### Target density of Mg2Zn3O5 (R3m): determination of the biaxial strain in the (0001) plane

Target: a density of 4.491 g/cm³ for Mg2Zn3O5 (R3m), within 0.010 g/cm³, set by biaxial strain in the (0001) plane. Runs use PET-OMat-S in UPET. Calculations are available only at -2.4, -1.6, -0.8 and 0 %.

The first run, at 0 %, gives 4.369 g/cm³. The value so far is too low. Since stretching a crystal usually lowers its density, the next setting is -0.8 %, which gives 4.415 g/cm³. A linear estimate from the last two runs puts the target near -2.12 %. The closest setting available is -2.4 %, which gives 4.510 g/cm³. The results at -2.4 % and -0.8 % bracket the target. A run at -1.6 %, between them, gives 4.462 g/cm³. No setting meets the tolerance. The target 4.491 g/cm³ lies between the results for -2.4 % and -1.6 %, but neither is close enough. The nearest is -2.4 %, with 4.510 g/cm³. Linear interpolation reaches the target at about -2.08 %.